The aim of this search is to find the share of Fe replaced by Li at which the maximum atomic spin moment of Fe (bcc) reaches 2.306 μB, within 0.020 μB. The question is answered with PBE calculations in GPAW with local orbitals. Runs can be carried out only at 0, 3.12, 6.25 and 12.5 %, so the answer has to be found among these settings.

At 12.5 %, the first run gives a value of 2.361 μB. The search began at one of the two extreme settings, and the value obtained there was too high. This leaves only the settings on a single side as options, and 6.25 % was run next. It gave 2.265 μB. Since the target of 2.306 μB falls between the results for 6.25 % and 12.5 %, and these are neighbouring settings, no setting in between is available to try. Neither result is within the tolerance, so the search stops here. The better of the two is 6.25 %, with 2.265 μB, and interpolating linearly gives about 8.9 % as the point where the target would be met.